For Al4AsP3 (Pm), the task is to find the share of Al replaced by Zn at which the lattice parameter a equals 6.592 Å to within 0.007 Å. The runs below are GFN1-xTB calculations done in tblite. You may choose only among 0, 6.25, 12.5 and 25 %, since no other settings can be run.

As a starting point, we take 6.25 %. The result is 6.475 Å. The result lies too low. One point alone does not show the trend, so we add a run at 25 %, which yields 6.587 Å. This is within the tolerance. The search ends at 25 %, with a value of 6.587 Å.